This search looks for the biaxial strain in the (110) plane that brings the density of MnCo7 (P4/mmm) to 8.717 g/cm³ within 0.020 g/cm³. All runs use PBE in VASP 6.6.1. We can run the calculations at -2, -1, 0, +1 and +2 %, and at no other settings.

A first run at +2 % comes out at 8.375 g/cm³. So far the result is too low. It is known that stretching a crystal usually lowers its density. Following this, the search moves to +1 % and obtains 8.484 g/cm³. The linear estimate through the last two points is about −1.1 %. At −1 %, the nearest setting available, the result is 8.708 g/cm³. Being within the tolerance, this result concludes the search.